Target: electronic permittivity = 3.256 ± 0.200. Candidates: 13 crystals that contain indium. Method: r2SCAN in the unnamed plane-wave code, one candidate per run.

Earlier calculations give the following values of minimum direct gap for the candidates.

| candidate | structure | minimum direct gap (eV) |
|---|---|---|
| NbIn2SbO8 | Cm | 2.79 |
| InPSe2S2 | C2 | 2.47 |
| ScInN2 | Pmn2_1 | 1.93 |
| Al3InO6 | R-3 | 4.70 |
| KMg2InS4 | I-42m | 2.94 |
| Y2Sc2Ga2InN7 | Imm2 | 1.60 |
| InAlN2 | P-4m2 | 1.54 |
| AlGa3In2N6 | P31m | 1.66 |
| InHO2 | Pmn2_1 | 2.54 |
| GaInP2 | Pmn2_1 | 1.46 |
| ScInN2 | P4/mmm | 1.36 |
| InPS4 | I-4 | 2.93 |
| YAl2InO6 | Cm | 3.45 |

Earlier results for crystals that contain indium show that those with a larger minimum direct gap mostly have a lower electronic permittivity. This guides the choice of the next candidate.

Starting with InAlN2, the calculated electronic permittivity is 5.668. Since the value lies above the target, InHO2 is chosen for its larger minimum direct gap of 2.54 eV. It yields 3.849. A linear estimate gives about 2.87 eV for the minimum direct gap required. Among the candidates not yet calculated, InPS4 is closest at 2.93 eV. Its result is 5.118. Contrary to the guide, InPS4 moves the result away from the target. The minimum direct gap is therefore not the only factor, and the search goes on. Since the value lies above the target, YAl2InO6 is chosen for its larger minimum direct gap of 3.45 eV. It yields 3.698. The result exceeds the target. The next candidate has a larger minimum direct gap: Al3InO6 (4.70 eV), giving 3.254. This is the crystal sought. The search is complete after five runs.